The task: find the share of Ti replaced by Hf at which TiH2 (I4/mmm) has a lattice parameter c of 4.33 Å, to within 0.01 Å. Each run is an LDA calculation in SIESTA. Only the settings 25, 50, 75 and 100 % are available for runs.

We start at 50 % and get 4.25 Å. We are too low, and a single run says nothing about the direction. So we also run at 75 %, which gives 4.24 Å.

The value moved the wrong way. On the other side, at 25 %, it is 4.33 Å. That is close enough to the target of 4.33 Å, and we are done after three runs.